For AgPN2 (I-42d), the pressure is to be found at which the mean nearest-neighbour distance comes to 1.774 Å, with a tolerance of 0.002 Å. The runs are done with LDA in CP2K. The runs are restricted to 0, 4, 8, 12 and 16 GPa.

A starting run at 0 GPa yields 1.811 Å. Because pressure usually brings the atoms closer together, a value that is too high indicates on which side the next setting should lie. The setting 8 GPa was taken and yielded 1.791 Å. About 14.8 GPa is obtained as a linear estimate from the last two runs. 16 GPa is the nearest setting available, and 1.775 Å is found there. This result is accepted, as it falls within the tolerance of the target. The search required three runs.